At which strain along [001] under uniaxial stress does the uniaxial stress of Sr2ZrTiO6 (I4/m) reach 2.8 GPa, within 0.3 GPa? Calculations with r2SCAN in the unnamed plane-wave code answer this. Runs are possible only at -1, -0.5, +0.5 and +1 %.

Starting at -1 % yields -3.0 GPa. It is known that more stretching needs more tensile stress. With the current value too low, that points to -0.5 %, and the run there gives -1.5 GPa. Drawing a straight line through the last two points puts the target near +0.93 %, so +1 % comes next and gives 2.7 GPa. This falls within the tolerance, so the search for 2.8 GPa ends with three runs.

Below, the runs appear in the sequence in which they were carried out.

| strain (%) | uniaxial stress (GPa) |
|---|---|
| -1 | -3.0 |
| -0.5 | -1.5 |
| 1 | 2.7 |